I have 12 crystals of space group P1 that contain tin to choose from, and I want one with a band gap of 0.407 eV within 0.100 eV. I compute the band gap for one candidate at a time, with PBEsol in VASP 6.6.1.

The table below gives the mean nearest-neighbour distance of each candidate, as known from earlier calculations.

```
candidate	mean nearest-neighbour distance (Å)
Mg4SiGe2SnN8	1.8913
Mg4HfSi2SnN8	1.8672
Cd2GeSnAs4	2.5126
Sn2Sb2Te5	2.9813
TiSiSnO6	1.7182
TiSiGeSnO8	1.7194
ZrHf2SnO8	2.0413
Si8GeSn	2.3798
Sn6Te3SeS4	2.7537
SnO2	1.9481
MgZnSn6O8	2.0909
Si4Ge4SnPb3	2.4799
```

For crystals of space group P1 that contain tin, the band gap is mostly smaller where the mean nearest-neighbour distance is larger, according to earlier results. This guided my choice.

The first calculation, for Mg4SiGe2SnN8, gives 2.564 eV. The value is above the target. I therefore chose Cd2GeSnAs4, with its larger mean nearest-neighbour distance of 2.5126 Å, and got 0.000 eV. Drawing a straight line through the two latest results suggests a mean nearest-neighbour distance of roughly 2.4140 Å. The closest remaining crystal is Si8GeSn, at 2.3798 Å, which yields 0.441 eV. The calculation for Si8GeSn gives 0.441 eV, which meets the target. I needed three runs.